The task here is to find the pressure at which GeSnS2 (Pmn2_1) has a minimum direct gap of 2.25 eV, allowing 0.03 eV either way. The calculations use PBEsol0 in PySCF. Before these calculations, I relaxed the crystal structures with rVV10. The settings at which I am able to carry out runs are 0, 2, 4 and 8 GPa.

At 0 GPa the calculation gives 2.42 eV. My first run used a setting at the end of the range, and its value came out too high. Only settings on one side remain, so I try 2 GPa next, which gives 2.27 eV. That meets the tolerance, and the search is complete.